The target is a band gap of 2.5 eV (within 0.1 eV) for HfTi2GeO8 (Pmm2). Calculations with rVV10 in the unnamed code locate the required biaxial strain in the (001) plane. We considered exclusively the values -3, -2, -1 and 0 %.

At 0 %, the initial calculation yields 1.9 eV. With the first run at an extreme setting falling short of the target, the search continues only toward the remaining side. At -2 %, the value is 2.3 eV. From a straight line through the two latest results, the target lies near -3.0 %. We use -3 %, the closest setting, and obtain 2.5 eV. This value is within the tolerance, and the search stops here after three runs.